Objective: the strain along [010] under uniaxial stress at which SiGeN2O (Cm) has a volume per atom of 12.98 Å³, to within 0.02 Å³. Method: PBE as implemented in VASP. Calculations are available only at the following settings: -1.5, 0, +1.5 and +3 %.

An initial run at 0 % gives 13.09 Å³. The result so far is too high. Given that stretching a crystal usually gives it more volume, -1.5 % is chosen next and yields 12.98 Å³. The target of 12.98 Å³ is thus reached within tolerance after two runs.